The pressure is to be found at which ZnGa4CdO8 (F-43m) has a minimum direct gap of 2.40 eV, within 0.05 eV. Calculations are done with PBEsol in VASP. Runs can be performed at the following settings only: 0, 5, 10 and 20 GPa.

The search begins at 5 GPa, which gives 2.17 eV.

This is too low. With one run, the direction is not yet known, so a second run is made at 10 GPa, giving 2.31 eV.

The step went the right way and fell short, so 20 GPa is tried next. It gives 2.55 eV.

No available setting satisfies the tolerance. 10 GPa and 20 GPa are neighbours whose results enclose 2.40 eV, but neither is close enough. 10 GPa is the closest, with 2.31 eV. Linear interpolation between them gives about 13.7 GPa.